Finding a target Young's modulus within crystals that contain tantalum

Among 12 crystals that contain tantalum, we look for a Young's modulus of 428.8 GPa, allowing a tolerance of 10.0 GPa. The Young's modulus is computed with PET-OMAD-S in UPET, one candidate at a time. For each candidate, the formation energy from earlier calculations is given in the table below.

<table>
<tr><th>candidate</th><th>structure</th><th>formation energy (eV/atom)</th></tr>
<tr><td>Ta3NbC4</td><td>I4/mmm</td><td>-0.68</td></tr>
<tr><td>TaReMoP3</td><td>P-6</td><td>-0.69</td></tr>
<tr><td>Ti3TaC4</td><td>Pm-3m</td><td>-0.93</td></tr>
<tr><td>TaAl3</td><td>P4/mmm</td><td>-0.11</td></tr>
<tr><td>TaWMoN3</td><td>P3m1</td><td>-0.73</td></tr>
<tr><td>Ta2Nb3P5</td><td>R-3m</td><td>-0.63</td></tr>
<tr><td>HfTa6NbC4</td><td>Cm</td><td>-0.65</td></tr>
<tr><td>Ta6VC7</td><td>Immm</td><td>-0.65</td></tr>
<tr><td>Ta2WMoN4</td><td>P3m1</td><td>-0.90</td></tr>
<tr><td>Hf4TiTaNb2Si8</td><td>Cmmm</td><td>-0.47</td></tr>
<tr><td>TaW3Si8</td><td>P2/m</td><td>-0.45</td></tr>
<tr><td>Ta5SbAs3</td><td>Cm</td><td>-0.47</td></tr>
</table>

Earlier results for crystals that contain tantalum show that those with a higher formation energy mostly have a lower Young's modulus. This tendency guides the choice among the candidates. We start with TaReMoP3, which gives 275.2 GPa. This is too low, so a crystal with a lower formation energy comes next: Ti3TaC4, whose formation energy is -0.93 eV/atom. It gives 425.1 GPa. This crystal is therefore the one that was sought, and the search ends after two runs.